Target: a density of 6.4 g/cm³ for Cu2WSe2S2 (Fmm2), to within 0.1 g/cm³, by varying the pressure. Calculations were done with PBE+D3(BJ) in GPAW. The settings open to us are limited to 0, 2, 4 and 6 GPa.

At 0 GPa the result is 5.8 g/cm³. Pressure raises the density, as is well established. With the value too low, the search moves to 2 GPa and obtains 6.2 g/cm³. That step went the right way but not far enough, so we moved on to 6 GPa, which gives 6.7 g/cm³. Linearly, the target should lie near 3.6 GPa. The closest setting available is 4 GPa, and it gives 6.5 g/cm³. Close enough to 6.4 g/cm³, so the search is complete.

Every run mentioned above appears in the table that follows, listed in order of calculation.

| pressure (GPa) | density (g/cm³) |
|---|---|
| 0 | 5.8 |
| 2 | 6.2 |
| 6 | 6.7 |
| 4 | 6.5 |